## Adjusting the strain along [100] under uniaxial stress to reach a set transverse strain in KInSeO (Pmm2)

The aim was to find the strain along [100] under uniaxial stress for which KInSeO (Pmm2) has a transverse strain of 0.272 %, to a tolerance of 0.050 %. Calculations were carried out with LDA in SIESTA 5.4.2. Runs are available at -2.4, -1.2, +1.2 and +2.4 % and at no other settings.

An initial calculation at −2.4 % returned 0.549 %. It is known that a crystal that is stretched in one direction usually shrinks across it. With the current value too high, the search moved to +1.2 %, where the result was −0.269 %. The last two results, joined by a straight line, point to about −1.2 %. A calculation at the nearest available setting, −1.2 %, gave 0.275 %. The result is within the tolerance, and no further runs were needed. In total the search took three runs.